Target: density of Cd7Se2S5 (R3m) equal to 4.84 g/cm³ within 0.02 g/cm³, varying biaxial strain in the (0001) plane. Method MACE-MPA-0, code MACE. The setting can only take the values -4.5, -3, -1.5 and 0 %.

First run, at 0 %: 4.79 g/cm³. The last value is too low, and stretching a crystal usually lowers its density. The next setting is therefore −3 %, with a result of 4.96 g/cm³.

Fitting a line through the last two results puts the target near −0.9 %. I ran the nearest setting, −1.5 %: 4.87 g/cm³. Neither −1.5 % nor 0 % gets within the tolerance, although the two are neighbours and their results enclose 4.84 g/cm³. Closest: −1.5 % (4.87 g/cm³). If the value varied linearly between them, the target would be reached at about −0.9 %.